Which pressure gives CaCuO2 (P4/mmm) a Fermi velocity of 6.644 ×10⁵ m/s, within 0.005 ×10⁵ m/s? We find out by calculation with PBE+D3 in Quantum ESPRESSO. Runs are available only at 0, 5, 10 and 20 GPa.

The first run, at 0 GPa, gives 6.612 ×10⁵ m/s. The first run used an extreme setting. Its value is too low. Only settings on one side remain. The next run uses 5 GPa. It gives 6.646 ×10⁵ m/s.

The target was 6.644 ×10⁵ m/s. This result lies within the tolerance, so we stop after two runs. To hit exactly 6.644 ×10⁵ m/s, interpolation suggests a setting of about 4.71 GPa.